## Which of the crystals of two elements has the wanted density?

The task is to find which of 11 crystals of two elements has a density of 9.8 g/cm³, within 0.5 g/cm³. For this, the density of one candidate after another is calculated with revPBE, using the unnamed plane-wave code. Each candidate has a known mean atomic mass, and these values are listed in the following table.

```
candidate         mean atomic mass (u)
ZnPb3 (Fm-3m)                   171.74
TaAu7 (Im-3m)                   194.97
SiO2 (C222_1)                    20.03
RuSi2 (fluorite)                 52.41
AlAs (wurtzite)                  50.95
SnO2 (P4_2/nmc)                  50.24
NbAu7 (Im-3m)                   183.96
FeAu7 (Im-3m)                   179.33
InTe (rock salt)                121.21
CrN (rock salt)                  33.00
CoRu (R-3m)                      80.00
```

The choice of candidates can be guided by earlier results for crystals of two elements. In those, the density was mostly higher when the mean atomic mass was higher.

The first candidate is RuSi2, for which a density of 5.6 g/cm³ is obtained. A higher mean atomic mass should bring the value up, so InTe is chosen, with 121.21 u. Its result is 6.3 g/cm³. The result lies below the target. For this reason ZnPb3 is taken next, as its mean atomic mass is higher (171.74 u). A value of 9.6 g/cm³ is obtained. The crystal that was sought has thus been found.